In this exercise, we look for the strain along [0001] under uniaxial stress at which Ru4Si3Ge (R3) has a uniaxial stress of 8.1 GPa, to within 0.8 GPa. The calculations use PBEsol in VASP. You can only run the calculation at the following settings: -2.4, -1.2, +1.2 and +2.4 %.

At -2.4 %, the first calculation gives -8.5 GPa. We move to +1.2 %, since the value so far is too low and more stretching needs more tensile stress. This run gives 3.9 GPa. A straight line through the last two runs reaches the target at about +2.4 %. The nearest available setting is +2.4 %, which gives 7.6 GPa. We are within the tolerance now, so the search stops here after three runs.

For reference, the following table collects every run from this section in the order they were done.

```
strain (%),uniaxial stress (GPa)
-2.4,-8.5
1.2,3.9
2.4,7.6
```